## Finding the biaxial strain in the (11-20) plane at which ScTaC2 (P6_3/mmc) reaches a target volume per atom

I search for the biaxial strain in the (11-20) plane that brings the volume per atom of ScTaC2 (P6_3/mmc) to 11.758 Å³ ± 0.020 Å³, calculating with PET-OMat-S in UPET. I can run calculations only at the following settings: -1, -0.5, 0, +0.5 and +1 %.

My first run is at 0 %. It gives 11.830 Å³.

My current result is too high, and stretching a crystal usually gives it more volume. I therefore chose -1 % and obtained 11.675 Å³.

The linear estimate from the last two runs is about -0.46 %. I run the closest setting, -0.5 %, and get 11.752 Å³.

This meets the target within the tolerance, which ends the search after three runs.